Searching among crystals of the CdI2 type that contain silicon for a crystal with a given density

Problem: which of 9 crystals of the CdI2 type that contain silicon has a density of 2.258 g/cm³, within 0.200 g/cm³? I calculate the density with PBE in VASP 6.6.1, one candidate at a time. For every candidate the mean atomic mass is known beforehand:

| candidate | mean atomic mass (u) |
|---|---|
| MgSi2 | 27 |
| Nb2Si | 71 |
| LiSi2 | 21 |
| BaSi2 | 64 |
| SrSi2 | 48 |
| Ta2Si | 130 |
| NiSi2 | 38 |
| CaSi2 | 32 |
| Al2Si | 27 |

Earlier results for crystals of the CdI2 type that contain silicon show that those with a higher mean atomic mass mostly have a higher density. I use this to choose the next candidate.

For Nb2Si, my first candidate, I obtain 6.617 g/cm³. The result is above the target. Next I try MgSi2, whose mean atomic mass is lower (27 u), and obtain 2.293 g/cm³. That matches the target of 2.258 g/cm³ within the tolerance, so I stop here.